This section asks which of 12 crystals that contain hafnium reaches a shear modulus of 36 GPa, to within 4 GPa. Candidates are calculated one by one with PET-OMat-S in UPET.

For each candidate, the mean nearest-neighbour distance is available from earlier calculations. The table that follows gives these values.

\begin{tabular}{lrr}
\hline
candidate & structure & mean nearest-neighbour distance (Å) \\
\hline
HfNbN & P4/nmm & 2.1916 \\
Zr3Hf5S4 & Cm & 2.6403 \\
HfTi3N2 & Amm2 & 2.1137 \\
ZrHf2VO8 & Cmmm & 2.0273 \\
BaHfAs2 & R-3m & 2.9002 \\
Zr2Hf3C5 & C2/m & 2.3271 \\
CsYHf2O6 & P4/mmm & 2.2144 \\
CaHfPd10 & P6/mmm & 2.7100 \\
Hf2RuWN4 & Pmmm & 2.2062 \\
Hf6CoNi3Si6 & Cm & 2.4511 \\
HfTiSi4 & F222 & 2.5902 \\
ZrHfCN & Pm & 2.2858 \\
\hline
\end{tabular}

For crystals that contain hafnium, earlier results link mean nearest-neighbour distance and shear modulus. Those with a larger mean nearest-neighbour distance mostly have a lower shear modulus. This relation guides the choice.

1. The first calculation is for HfTiSi4. It yields a shear modulus of 91 GPa.
2. Since the result lies above the target, a crystal with a larger mean nearest-neighbour distance is taken next: CaHfPd10, at 2.7100 Å, which gives 52 GPa.
3. Since the result is too high, BaHfAs2 is chosen next for its larger mean nearest-neighbour distance of 2.9002 Å. It yields 38 GPa.

The target is reached with BaHfAs2, which gives 38 GPa, after three runs.